# Which thickness of a film with (010) faces puts the mean nearest-neighbour distance of MgZn2O3 (Imm2) where we want it

The question is at which thickness of a film with (010) faces the mean nearest-neighbour distance of MgZn2O3 (Imm2) reaches 1.902 Å, within 0.003 Å. I answered it with SevenNet-l3i5+D3(BJ) calculations in SevenNet. You can't pick an arbitrary value here. Runs are possible only at 4.9, 9.8, 14.7 and 19.6 Å.

A first calculation at 14.7 Å comes out at 1.953 Å. Too high, but a single run doesn't show the trend. A second run at 4.9 Å gives 1.903 Å. The result is within the tolerance around the target, which ends the search after two runs.